We look for the pressure at which La2YTi3O9 (P-3m1) has a mean nearest-neighbour distance of 2.111 Å, within 0.001 Å, and run PET-OMat-S calculations in UPET to find it. A run is possible at 0, 2, 4, 6 and 8 GPa, and at no setting in between or beyond.

The first run, at 0 GPa, gives 2.118 Å.

The value so far is too high. Since pressure usually brings the atoms closer together, the search moves to 4 GPa, which gives 2.104 Å.

A straight line through the two latest runs hits the target at roughly 2.0 GPa. At 2 GPa, the nearest available setting, the result is 2.111 Å.

That matches the target of 2.111 Å within the tolerance, and the search ends after three runs.